**The lattice parameter a of PdPt3Si2Ge2 (Pm) as a function of pressure**

We ask at which pressure the lattice parameter a of PdPt3Si2Ge2 (Pm) reaches 5.5868 Å, within 0.0030 Å, and answer with LDA calculations in GPAW. Runs are available at 0, 2, 4 and 8 GPa and at no other setting.

At 0 GPa, the first calculation yields 5.6033 Å. With the value too high, the study turns to the side that the physics favours, because pressure usually shortens the lattice parameters. It runs 2 GPa and obtains 5.5850 Å.

This is within the tolerance, so the search ends. Interpolation between the calculated points gives about 1.80 GPa for exactly 5.5868 Å.